Determination of the pressure required for a target change in volume per atom in SiPbC2 (Pmm2)

The aim was to identify the pressure at which SiPbC2 (Pmm2) has a change in volume per atom of −1.99 %, within 0.10 %. To this end, rev-vdW-DF2 calculations were carried out with VASP 6.6.1. Runs can be performed only at the settings 0.5, 1, 1.5 and 2 GPa, and no intermediate values are accessible.

At 2 GPa, a value of −3.38 % was obtained. The first run was performed at an end of the range of settings and fell short of the target. The remaining candidates therefore lay on one side only, and the calculation was repeated with 1 GPa, giving −1.93 %. The deviation from the target of −1.99 % is smaller than the tolerance, and the search was stopped at this point.